For CdTe (wurtzite), the pressure giving a mean nearest-neighbour distance of 2.75 Å, within 0.01 Å, is located through rev-vdW-DF2 calculations in CP2K. Only the following settings are available for runs: 0, 1.5, 3, 4.5 and 6 GPa.

A first calculation at 0 GPa yields 2.86 Å. The value is too high. Since pressure usually brings the atoms closer together, the next run uses 1.5 GPa, which gives 2.83 Å. A straight line through the last two runs reaches the target near 5.5 GPa. The nearest available setting, 6 GPa, gives 2.75 Å. The target is met within the tolerance, which ends the search.